## Screening films with (010) faces by net spin moment per atom

Which of 12 films with (010) faces has a net spin moment per atom of 0.865 μB, within 0.040 μB? We calculated the net spin moment per atom one candidate at a time with r2SCAN in VASP. Each structure was first relaxed with PBEsol, and these calculations started from the result.

Earlier calculations give the density of states near the Fermi level of each candidate, listed below.

| candidate | crystal structure | film | DOS within 0.2 eV of the Fermi level (states/eV per atom) |
|---|---|---|---|
| FeB4(010) | Pnnm | 7.9 Å | 0.295 |
| NbMnP(010) | Pnma | 3.6 Å | 0.650 |
| Ir3Ru3Se2O10(010) | – | 10 Å, Se at the surface | 0.468 |
| CrCo2Pd3O6(010) | C2/m | 12.8 Å | 0.248 |
| CoNiRu(010) | Pmm2 | 8.9 Å | 1.172 |
| FeNiB2(010) | Pmc2_1 | 3.9 Å | 0.408 |
| CoNi2Pt2(010) | Imm2 | 7.2 Å | 0.956 |
| MnCoP(010) | Pnma | 3.4 Å | 0.740 |
| CoPt2Ir(010) | – | 8 Å, Co at the surface | 1.026 |
| VMo2Si5Ge(010) | Cm | 9.0 Å | 0.489 |
| Zr2Ti2CrN5(010) | Immm | 4.4 Å | 0.514 |
| VGeSn(010) | Fdd2 | 4.5 Å | 0.655 |

In earlier results for films with (010) faces, the net spin moment per atom was mostly larger where the density of states near the Fermi level was higher. The search uses this as a guide. For Zr2Ti2CrN5(010), the first candidate, the net spin moment per atom is 0.267 μB. The result is under the target, so the next choice was CoNi2Pt2(010), with its higher density of states near the Fermi level of 0.956 states/eV per atom. It gives 0.880 μB. The result falls within the tolerance, so this is the crystal the search was looking for.